This search looks for the strain along [001] under uniaxial stress at which the minimum direct gap of BaSrZr2O6 (Pmm2) comes to 4.23 eV, within 0.02 eV. Each run uses r2SCAN in GPAW. The structures used here were relaxed with PBEsol before these calculations were made. Only the values -3, -1.5, 0, +1.5 and +3 % can be sampled in the calculations.

We start at -1.5 %. The result is 4.05 eV. This is too low. One run does not show which way to go, so a second run is made at 0 %. It gives 4.13 eV. A linear estimate from the last two runs puts the target near +1.9 %. The closest setting is +1.5 %. It gives 4.23 eV. This meets the target of 4.23 eV within the tolerance. The search ends.